Which of the crystals of four elements has the wanted band gap

I am looking for a crystal among 13 crystals of four elements whose band gap is 1.9 eV, within 0.1 eV. Each candidate is calculated in turn with PBEsol in CP2K 2026.2. All structures had first been relaxed using r2SCAN.

The following table gives the known mean atomic mass for every candidate.

| candidate | structure | mean atomic mass (u) |
|---|---|---|
| CaSn2PbO6 | Fm-3m | 58 |
| LaGeNO2 | Pmma | 52 |
| Zr2HfGeO8 | Amm2 | 47 |
| TiTaNb2N4 | P3m1 | 59 |
| ZrHfNb2O8 | Cm | 49 |
| TaVMoO8 | Cm | 41 |
| La3Y3Ta2O14 | C2 | 58 |
| LuYAl2O6 | Imm2 | 41 |
| Pd2Pt3RuSi3 | Amm2 | 109 |
| Na2WSnO6 | R-3 | 44 |
| HfNiRu2Si4 | Pm | 69 |
| BaBiAsO6 | P312 | 57 |
| InGaZnO4 | R3m | 45 |

Among crystals of four elements, the mean atomic mass and the band gap have mostly moved in opposite directions in earlier results: where the mean atomic mass is higher, the band gap is usually smaller. The search uses this as a guide.

Starting with LuYAl2O6, the band gap is 4.4 eV.

The result is above the target. I turn to a crystal with a higher mean atomic mass, HfNiRu2Si4 (69 u), which gives 0.0 eV.

The last two results, on a straight line, call for a mean atomic mass near 57 u. BaBiAsO6 comes closest with 57 u and gives 1.9 eV.

This is the crystal that was looked for, so the search ends here.